## Setting the density of MoTeS (R3m) by varying the biaxial strain in the (0001) plane

We ask at which biaxial strain in the (0001) plane the density of MoTeS (R3m) reaches 6.737 g/cm³, within 0.020 g/cm³. We answer this with PBE+D3(BJ) calculations in VASP. Calculations are available only at -1.2, 0, +1.2 and +2.4 %.

The first run, at 0 %, gives 6.950 g/cm³. The result to date is too high. The next step follows from the fact that stretching a crystal usually lowers its density. Setting +1.2 % gives 6.838 g/cm³. We draw a straight line through the last two results. It reaches the target at about +2.3 %. At +2.4 %, the nearest option, we obtain 6.729 g/cm³. It matches 6.737 g/cm³ within the tolerance. The search ends after three runs.

The full sequence of runs is summarized below.

| strain (%) | density (g/cm³) |
|---|---|
| 0 | 6.950 |
| 1.2 | 6.838 |
| 2.4 | 6.729 |